**Computational search for a given density in crystals that contain gold**

The density of 8 crystals that contain gold is computed candidate by candidate at the rSCAN level in GPAW until a value of 14.2 g/cm³ within 0.2 g/cm³ is obtained.

Known values of the mean atomic mass are given for all candidates in the following table.

| candidate | mean atomic mass (u) |
|---|---|
| Ga2Au (antifluorite) | 112.14 |
| ZnAlAu (half-Heusler) | 96.44 |
| AgAu (CsCl type) | 152.42 |
| Al2Au (antifluorite) | 83.64 |
| Ni2AuPtSi2 (P3m1) | 94.27 |
| AuIr (CsCl type) | 194.59 |
| ScAuSn (half-Heusler) | 120.21 |
| ZnAu (CsCl type) | 131.18 |

Candidates are selected on the basis that, for crystals that contain gold, earlier results mostly link a higher mean atomic mass with a higher density.

Calculation of the first candidate, ScAuSn, gives 8.9 g/cm³. The value falls short of the target, so a candidate with a higher mean atomic mass is chosen. For AgAu (152.42 u), 14.3 g/cm³ is obtained. AgAu gives 14.3 g/cm³ and thus meets the target, so no further candidates are calculated after two runs.